# Which of the crystals that contain titanium has the wanted transverse speed of sound

Which of 13 crystals that contain titanium has a transverse speed of sound of 5.71 km/s, within 0.10 km/s? We calculate the transverse speed of sound one candidate at a time with PET-OMAD-S in UPET. Earlier calculations supply the volume per atom for all candidates. We list them in the table below.

```
candidate    structure  volume per atom (Å³)
Ti2Pd3MoGe3       Amm2                 15.10
Zr2Hf2TiN5        I4mm                 11.19
TiTaAl4           Amm2                 15.64
HfTiN2             R3m                 13.08
TiNb2B6           R-3m                  8.86
HfTi2N3          P-3m1                 10.02
TiNbCu6           Pmm2                 12.69
TiAlC2          P4/mmm                  9.83
Sc3TiN4          Pm-3m                 10.57
Ti2SiGe           Immm                 14.81
TiTaSiC3          C222                 12.42
TiAlWSn3            Cc                 20.06
Ti4Fe2O           C2/m                 12.70
```

Earlier results on crystals that contain titanium guide the search. In that group, crystals whose volume per atom is larger mostly have a lower transverse speed of sound.

We start with Zr2Hf2TiN5, which gives 3.84 km/s.

That is too low, so we take a crystal with a smaller volume per atom: TiNb2B6, with 8.86 Å³. It gives 5.77 km/s.

That matches the target 5.71 km/s within the tolerance, and the search stops at this crystal after two runs.